At what biaxial strain in the (0001) plane does SiGe3O8 (R-3) have a minimum direct gap of 1.852 eV, within 0.030 eV? Calculations with PBE+D3 in Quantum ESPRESSO 7.5 answer this. The crystal structures had been relaxed with PBEsol before these calculations. Runs exist for -1.2, 0, +1.2 and +2.4 % only.

The first run, at 0 %, gives 1.688 eV. Since one run cannot show the direction, a second is made at −1.2 % after this low value. It returns 1.840 eV. Here the result is close enough to 1.852 eV to fall within the tolerance, which ends the search.